## Searching crystals that contain ruthenium for a chosen formation energy

In this example, the question is which of 11 crystals that contain ruthenium has a formation energy of -0.3652 eV/atom, within 0.0800 eV/atom. We calculate the formation energy for one candidate at a time, using r2SCAN in the unnamed plane-wave code. As a starting point, the known mean atomic mass of every candidate is listed in the table below.

| candidate | structure | mean atomic mass (u) |
|---|---|---|
| NiCuRu | P3m1 | 74.44 |
| ZrRuN2 | P-3m1 | 55.08 |
| MgRuSn4 | I4/mcm | 100.04 |
| AlRhRuW | P4mm | 103.70 |
| Ba2NbRuO6 | Fm-3m | 56.46 |
| Ta2RuW | P4/mmm | 161.70 |
| GaRu3Ge2 | P6/mmm | 86.37 |
| SrRuO3 | I4/mcm | 47.34 |
| Ti2RuC2N | P-3m1 | 39.14 |
| AlRu3Mo2 | P4/mmm | 87.02 |
| NbRuSi | half-Heusler | 74.02 |

Among crystals that contain ruthenium, those with a higher mean atomic mass have mostly shown a higher formation energy in earlier results. That rule guides the choice here. The first candidate is NiCuRu, and its formation energy comes out as 0.1975 eV/atom. Because the result is too high, we choose ZrRuN2, whose mean atomic mass of 55.08 u is lower. Its result is -0.5155 eV/atom. From the last two results, a linear estimate points to a mean atomic mass of roughly 59.16 u. We try Ba2NbRuO6, whose mean atomic mass of 56.46 u is nearest, and obtain -2.6914 eV/atom. The result for Ba2NbRuO6 moved away from the target, against the rule of thumb. So mean atomic mass is not all that counts, and the search continues. Because the result is too low, we choose NbRuSi, whose mean atomic mass of 74.02 u is higher. Its result is -0.3831 eV/atom. This crystal matches the target, which ends the search after four runs.